**Finding the strain along [11-20] under uniaxial stress at which HfSe2 (CdI2 type) reaches a set transverse strain**

This search looks for the strain along [11-20] under uniaxial stress that gives HfSe2 (CdI2 type) a transverse strain of 0.276 %, within 0.030 %. All runs use PBE+D3(BJ) in VASP. Calculations can be done for -1.6, -0.8, +0.8 and +1.6 % and for no other settings.

The first run is at −0.8 %. It gives 0.138 %. A crystal that is stretched in one direction usually shrinks across it. The value so far is too low. So −1.6 % is tried next. It gives 0.272 %. The value is within the tolerance. The target was 0.276 %. Runs made: two runs.